At which strain along [110] under uniaxial stress does the transverse strain of Si (diamond) reach 0.419 %, within 0.050 %? This is determined here through PBEsol calculations in GPAW 26.7.0. Only the settings -2.4, -1.2, +1.2 and +2.4 % are accessible to the calculations.

A first calculation is made at -2.4 %, with the result 0.524 %. At this stage the result is too high. It is known that a crystal that is stretched in one direction usually shrinks across it. The search therefore moves to -1.2 %, where the value is 0.264 %. Although the target of 0.419 % lies between the results for the neighbouring settings -2.4 % and -1.2 %, neither is within the tolerance. The closest result belongs to -2.4 %, namely 0.524 %. By linear interpolation, the target would be reached at approximately -1.9 %.